This section looks for the pressure that brings the lattice parameter a of CoB (Pnma) to 5.101 Å within 0.003 Å. Each run is an r2SCAN calculation in VASP 6.6.1. Calculations are limited to this set: 0, 2.5, 5 and 10 GPa.

We start at 5 GPa and get 5.084 Å. We know that pressure usually shortens the lattice parameters. With the current value too low, that points towards 2.5 GPa, and the run there gives 5.100 Å. That falls within the tolerance, so the search is finished.